**GeSn2 (P-3m1): matching a target mean nearest-neighbour distance by varying the pressure**

The question was at which pressure the mean nearest-neighbour distance of GeSn2 (P-3m1) reached 2.67 Å, within 0.01 Å. We answered it with PBE calculations in GPAW 26.7.0. We could run the calculations at 0, 1.5, 3 and 4.5 GPa and at no other settings.

First we tried 0 GPa. That gave 2.70 Å.

So far the result was too high. It is known that pressure usually brings the atoms closer together. That pointed to 3 GPa as the next setting. The run gave 2.64 Å.

A linear estimate put the target at about 1.5 GPa. The next run used 1.5 GPa, the nearest setting. Result: 2.67 Å.

That fell within the tolerance. No further run was needed.